The search runs over 9 crystals of space group P-4m2. The target effective electron mass is 0.27 mₑ, within 0.02 mₑ. One candidate at a time gets a PBEsol calculation in VASP.

Earlier calculations already give the minimum direct gap for each candidate. The table shows them.

```
candidate,minimum direct gap (eV)
Ti2NiPtGe2,0.6
Cs2Pb2Br3Cl3,1.6
Cs2Ge2Br3Cl3,0.4
RbCaInP2,0.9
GaBN2,3.5
Al2SbP,0.5
Cs2Sn2Br3Cl3,0.4
LiIn3P2Te2,0.7
PtSnS4,1.6
```

Here is a rule of thumb for crystals of space group P-4m2. When the minimum direct gap is larger, the effective electron mass is mostly larger, too. Earlier results support this, and we use it to choose.

Take Ti2NiPtGe2 first. It gives 0.91 mₑ. The value is above the target. Next comes a crystal with a smaller minimum direct gap: Cs2Ge2Br3Cl3, at 0.4 eV. Its result is 0.10 mₑ. The value is below the target. Next comes a crystal with a larger minimum direct gap: Al2SbP, at 0.5 eV. Its result is 0.23 mₑ. Let me write down the range: 0.5 eV to 0.6 eV. That is where the minimum direct gap of the crystal we want should fall, given the rule and the results so far. Next to it go the untried candidates. None of them fits inside the range. The search closes after three runs, with Al2SbP nearest at 0.23 mₑ.